### The strain along [0001] under uniaxial stress needed for a set volume per atom of AlCuAg (P3m1)

At which strain along [0001] under uniaxial stress does the volume per atom of AlCuAg (P3m1) reach 14.39 Å³, within 0.02 Å³? Answered by PET-OMAD-S calculations in UPET. Settings other than -2.4, -1.2, 0, +1.2 and +2.4 % cannot be run.

The first setting, 0 %, gives 14.57 Å³.

Value too high. Because stretching a crystal usually gives it more volume, the search moves to -2.4 %. Result: 14.39 Å³. That meets the target of 14.39 Å³ within tolerance after two runs. Search complete.